## Identifying a crystal with a set formation energy among crystals that contain nitrogen

We seek, among 17 crystals that contain nitrogen, a crystal whose formation energy equals -0.961 eV/atom to within 0.080 eV/atom. Each candidate is computed in turn with rev-vdW-DF2 in Quantum ESPRESSO. For each candidate, the volume per atom from earlier calculations is shown below.

| candidate | volume per atom (Å³) |
|---|---|
| B2PN (P-3m1) | 7.8 |
| HgAsI2N (Amm2) | 32.4 |
| GaAuIN (R3m) | 21.3 |
| Al3B3P2N4 (P3m1) | 13.4 |
| GaB2N3 (Amm2) | 10.3 |
| GaBN2 (Pmm2) | 11.4 |
| HgSbI2N (Amm2) | 33.3 |
| InBPN (P-6m2) | 17.6 |
| In2PN (P-3m1) | 17.0 |
| ScB2N3 (R-3c) | 10.0 |
| GaB5P3N3 (P-6m2) | 13.3 |
| InAlN2 (Pmma) | 17.0 |
| B6AsN5 (P-6m2) | 10.7 |
| InBN2 (P-3m1) | 13.6 |
| AlPN2 (Pmma) | 11.8 |
| ScBN2 (P-62m) | 10.7 |
| AlBN2 (P-3m1) | 12.4 |

Guided by earlier results for crystals that contain nitrogen, in which a larger volume per atom mostly accompanies a higher formation energy, the search picks candidates accordingly. The first candidate, HgSbI2N, gives a formation energy of 0.284 eV/atom. A smaller volume per atom is needed, and GaAuIN (21.3 Å³) is calculated next, returning 0.156 eV/atom. Since the value is too high, GaB2N3 is tried next, having a smaller volume per atom of 10.3 Å³. It yields -0.887 eV/atom. Since this agrees with the target of -0.961 eV/atom, the search ends with this crystal.